**Picking one of the crystals of three elements by its Young's modulus**

Which of 8 crystals of three elements has a Young's modulus of 99.49 GPa, within 6.00 GPa? To find out, I calculated the Young's modulus for one candidate at a time. I used SevenNet-0 in SevenNet 0.13.0. Earlier calculations provide the mean nearest-neighbour distance of all candidates. These values are listed below.

| candidate | mean nearest-neighbour distance (Å) |
|---|---|
| ZrTaSi4 (Amm2) | 2.566 |
| HfWN2 (P-6) | 2.134 |
| Zn3Se2S (I-4m2) | 2.430 |
| CsBaH3 (cubic perovskite) | 2.763 |
| NdCuO3 (cubic perovskite) | 2.076 |
| Al2RuMo5 (P-4m2) | 2.542 |
| CoNiMo2 (Pmmm) | 2.577 |
| TiWC (P3m1) | 2.110 |

We use a trend to guide the search. For crystals of three elements, earlier results link a larger mean nearest-neighbour distance to a lower Young's modulus in most cases. I started with ZrTaSi4. The calculation gives 148.57 GPa. The value lies above the target. A crystal with a larger mean nearest-neighbour distance is therefore next. This is CsBaH3, at 2.763 Å. The result is 23.43 GPa. A linear estimate from the last two results gives a mean nearest-neighbour distance of about 2.643 Å. The closest remaining candidate is CoNiMo2, at 2.577 Å. Its result is 102.67 GPa. The result lies within the tolerance. This crystal is the answer, found after three runs.